### Search for a target bulk modulus among crystals of the CsCl type

The bulk modulus of 10 crystals of the CsCl type is calculated one candidate after another with MEAM in LAMMPS, until one is within 7.0 GPa of 181.4 GPa. From earlier calculations, the mean nearest-neighbour distance of each candidate is known. The values are given in the following table.

| candidate | mean nearest-neighbour distance (Å) |
|---|---|
| TiNi | 2.5700 |
| MnCo | 2.4546 |
| TiCo | 2.5300 |
| FeCo | 2.4757 |
| AlCo | 2.4760 |
| AlNi | 2.4916 |
| AlPt | 2.6315 |
| ZrAg | 2.9700 |
| YMg | 3.2575 |
| LiMg | 2.9505 |

Among crystals of the CsCl type, a larger mean nearest-neighbour distance has mostly gone together with a lower bulk modulus in earlier results, and the choice was made accordingly. The first calculation is for ZrAg and gives 107.7 GPa. The value is below the target, and TiNi, with a smaller mean nearest-neighbour distance of 2.5700 Å, is tried next. It gives 142.3 GPa. Too low a value calls for a smaller mean nearest-neighbour distance. The next candidate, FeCo with 2.4757 Å, gives 215.2 GPa. A straight line through the last two results puts the target at a mean nearest-neighbour distance of about 2.5194 Å. Of the crystals left, TiCo comes nearest, at 2.5300 Å, and gives 176.5 GPa. Since the result agrees with 181.4 GPa, this crystal is the one that was looked for.